### Which of the crystals that contain zinc has the wanted band gap

Among 15 crystals that contain zinc, we look for one whose band gap is 4.5 eV, allowing 0.1 eV. Each candidate's band gap is calculated in turn using PBE0@PBE in GPAW 26.7.0. All structures had been relaxed with PBE before the properties were calculated with a different method. The following list gives the known mean atomic mass for all candidates.

```
candidate      structure  mean atomic mass (u)
Ta2ZnO6         P4_2/mnm                  58.1
MgZnO2              C2/c                  30.4
ZnO             P4_2/mnm                  40.7
Mg9Zn2CdO12         C2/m                  27.2
Mg3Zn4CdO8            Pm                  35.9
MgZnSiO4            Imma                  26.0
Mg3Zn2CdSe3S3         Cm                  54.1
MgZnCd2O4             Cm                  47.3
ZnCdTe2             Pmm2                 108.2
MgZnSe2             P3m1                  61.9
Na4Zn2GeSnO8         P-1                  33.9
Mg3ZnTe4           P-43m                  81.1
BaZn3Pb2O6            C2                  70.3
Zn3CdS4             P3m1                  54.6
ZnIn4CdO8          F-43m                  54.6
```

Since earlier results for crystals that contain zinc show that a higher mean atomic mass mostly comes with a smaller band gap, we choose the next candidate with this in mind. We start with Mg3Zn2CdSe3S3 and obtain a band gap of 3.3 eV. The value is too low. A lower mean atomic mass should help, so we take Mg9Zn2CdO12, whose mean atomic mass is 27.2 u, and obtain 5.1 eV. A linear estimate based on the last two results gives a mean atomic mass of about 36.2 u, and Mg3Zn4CdO8, with 35.9 u, is closest among the remaining candidates. Its result is 3.6 eV. Taking the last two results as points on a straight line places the target at a mean atomic mass near 30.7 u. With 30.4 u, MgZnO2 is the nearest remaining candidate. It gives 4.5 eV. This is the crystal we were looking for, so the search ends here after four runs.